W2MoO9 (Cmmm): the share of O replaced by S required for a given formation energy

For W2MoO9 (Cmmm), the share of O replaced by S was sought at which the formation energy equals −0.103 eV/atom, within 0.020 eV/atom. The answer was obtained from PBEsol calculations in VASP 6.6.1. Only 0, 33.3, 66.7, 88.9 and 100 % are available as settings for these runs.

At 33.3 %, the first run gave −1.203 eV/atom. Too low a value was obtained, and one run does not show which way to go. A second run at 88.9 % gave −0.109 eV/atom. This lies within the tolerance, and the search was stopped after two runs.